## Progress on finding a wanted in-plane Young's modulus among single layers

Our aim is a crystal with an in-plane Young's modulus of 119 N/m, within 3 N/m, among 12 single layers. We calculate candidates one after the other with MACE-MPA-0+D3(BJ) in MACE.

The table shows the mean nearest-neighbour distance of every candidate, taken from earlier calculations.

```
candidate   mean nearest-neighbour distance (Å)
WS2                                        2.41
B6PN5                                      1.47
BP                                         1.83
Bi2S3                                      2.79
ScSbTeSe2                                  2.81
BiSbTe3                                    3.05
MgCl2                                      2.52
ScBiSb2Te6                                 2.95
InSbTeSe2                                  2.82
Bi2Se3                                     2.90
Bi2Te3                                     3.09
WMoTe4                                     2.71
```

The choice follows a trend from earlier results for single layers: where the mean nearest-neighbour distance is larger, the in-plane Young's modulus is mostly lower.

Our first calculation, for WMoTe4, yields an in-plane Young's modulus of 71 N/m. The last value lies below the target, so the next candidate needs a smaller mean nearest-neighbour distance. We choose BP (1.83 Å), which gives 104 N/m. Too low. We therefore turn to B6PN5, whose mean nearest-neighbour distance is smaller at 1.47 Å, and obtain 121 N/m. With this result the crystal matches 119 N/m, and the search stops after three runs.